Target: a Fermi velocity of 5.59 ×10⁵ m/s for AlRu (CsCl type), with a tolerance of 0.01 ×10⁵ m/s. We vary the biaxial strain in the (001) plane and calculate each case with PBE in VASP 6.6.1. The settings we can actually compute are -3, -2, -1 and 0 %, and no others.

At 0 % the result is 5.48 ×10⁵ m/s. The first run used a setting at the end of the range. Its result was too low. Only settings on one side remain. The next run uses −2 %. It gives 5.60 ×10⁵ m/s. The result matches 5.59 ×10⁵ m/s within the tolerance, which ends the search after two runs. For exactly 5.59 ×10⁵ m/s, interpolation gives a setting of about −1.83 %.